Calculations with PBEsol in VASP are performed on one candidate at a time to find which of 13 crystals of three elements has a volume per atom of 29.71 Å³, within 0.80 Å³. Each candidate's mean atomic mass, already known, is given in the table below.

| candidate | mean atomic mass (u) |
|---|---|
| GaAgTe2 (Ama2) | 108.2 |
| Li2PdC2 (P-3m1) | 28.9 |
| Al3AsP2 (Cm) | 36.3 |
| NbGaO4 (P2/c) | 37.8 |
| Ag2PbS2 (P-3m1) | 97.4 |
| Mn4BC (Pbcm) | 40.4 |
| Sc3InN4 (P-43m) | 38.2 |
| SrCaF4 (P4/nmm) | 33.9 |
| BaAuSb (P6_3/mmc) | 152.0 |
| TiVO4 (P2_1) | 27.1 |
| Ge4Te3Se (R3m) | 94.0 |
| HfVFe2 (Heusler) | 85.3 |
| ZrIn3N4 (Pm-3m) | 61.5 |

Among crystals of three elements, a higher mean atomic mass has been found in earlier results to go mostly with a larger volume per atom, and the selection was guided accordingly.

The first candidate is TiVO4, for which a volume per atom of 10.97 Å³ is obtained. This result is too low, so a crystal with a higher mean atomic mass is taken next: GaAgTe2, with a mean atomic mass of 108.2 u. It gives 30.12 Å³. The target of 29.71 Å³ is reached within the tolerance, and the search was completed after two runs with this crystal.